The question here is at which biaxial strain in the (100) plane the volume per atom of Mn3Co4WP4 (Pm) reaches 11.76 Å³, within 0.01 Å³. We answer it with PBE calculations in VASP 6.6.1. The available settings are limited to 0, +0.75, +1.5 and +2.25 %.

Our first try is at 0 %, which gives 11.57 Å³.

Our current value is too low, and stretching a crystal usually gives it more volume. The search therefore moves to +0.75 %, which gives 11.66 Å³.

A straight line through the last two runs reaches the target at about +1.58 %. The nearest setting available is +1.5 %, which gives 11.76 Å³.

That meets the target: at +1.5 % the value is 11.76 Å³, close enough to 11.76 Å³, after three runs in total.